Sought: a crystal among 12 crystals of space group R3m whose minimum optical phonon frequency is 86 cm⁻¹, within 3 cm⁻¹. The minimum optical phonon frequency is obtained with PET-OMat-S in UPET, for one candidate at a time. Earlier calculations provide the mean nearest-neighbour distance of every candidate. The values are shown below.

| candidate | mean nearest-neighbour distance (Å) |
|---|---|
| CrNiTe2 | 2.533 |
| AlIn6Sb4P3 | 2.665 |
| Zr2Hf2CN3 | 2.276 |
| V2NiPdSi2 | 2.393 |
| ZrCrCN | 2.167 |
| Si9Ge | 2.370 |
| K4BeAsP | 2.786 |
| Zn3Cd5Se7S | 2.566 |
| Hf2NbMoC4 | 2.255 |
| MgMnTe2 | 2.760 |
| Co2IrRuSi8 | 2.361 |
| In4BSb2P3 | 2.517 |

The choice was guided by earlier results for crystals of space group R3m, in which the minimum optical phonon frequency is mostly lower where the mean nearest-neighbour distance is larger. First, CrNiTe2 is calculated, giving a minimum optical phonon frequency of 26 cm⁻¹. With the result too low, Hf2NbMoC4 is taken next, as its mean nearest-neighbour distance of 2.255 Å is smaller. It gives 99 cm⁻¹. A straight line through the last two results puts the target at a mean nearest-neighbour distance of about 2.305 Å. Of the remaining candidates, Zr2Hf2CN3 comes closest (2.276 Å), and it gives 87 cm⁻¹. The target 86 cm⁻¹ is thereby met, so this crystal was taken as the one looked for.